Which of 13 crystals that contain calcium has an effective electron mass of 0.320 mₑ, within 0.010 mₑ? Candidates were calculated one after another with HSE06 in VASP 6.6.1.

Values of the minimum direct gap from earlier calculations are available for all candidates and are collected in the table below.

```
candidate   structure  minimum direct gap (eV)
CaIn2O4        spinel                      3.6
CaInAsO        P6_3mc                      1.6
Ba2Ca2BiPS       I4mm                      1.0
CaO         rock salt                      5.7
CaSn2O5          C2/c                      3.3
Ca2SnO4        I4/mmm                      5.1
Ca2PbO4        I4/mmm                      3.4
CaSi2O5          C2/c                      7.2
CaMg2AsP         P3m1                      2.8
CaAg2S2         P-3m1                      1.9
Ca6SeS5         P-62m                      3.9
CaF2         fluorite                      9.6
CaSe        CsCl type                      1.6
```

Earlier results for crystals that contain calcium show that those with a larger minimum direct gap mostly have a larger effective electron mass, and this trend guided the choice of candidates. The first candidate, CaF2, gives an effective electron mass of 0.556 mₑ. Next, Ca2SnO4 was chosen for its smaller minimum direct gap of 5.1 eV, since the previous value was too high. It yields 0.364 mₑ. From the last two results, a straight line meets the target at a minimum direct gap of roughly 4.1 eV. Among those left, Ca6SeS5 is nearest with 3.9 eV, and its result is 0.477 mₑ. This step, to Ca6SeS5, went against the rule of thumb, indicating that the minimum direct gap alone does not decide. The search was continued. With the value above the target, we turned to Ba2Ca2BiPS, whose minimum direct gap is smaller at 1.0 eV, giving 0.263 mₑ. Following the linear estimate of about 1.8 eV for the minimum direct gap, the next candidate was CaAg2S2 (1.9 eV), which yields 0.210 mₑ. The result for CaAg2S2 moved away from the target, contrary to the rule of thumb, so the minimum direct gap is evidently not the only factor. The search continues. Next, CaIn2O4 was chosen for its larger minimum direct gap of 3.6 eV, since the previous value was too low. It yields 0.316 mₑ. Since its value matches the target of 0.320 mₑ within the tolerance, this crystal is the one that was looked for.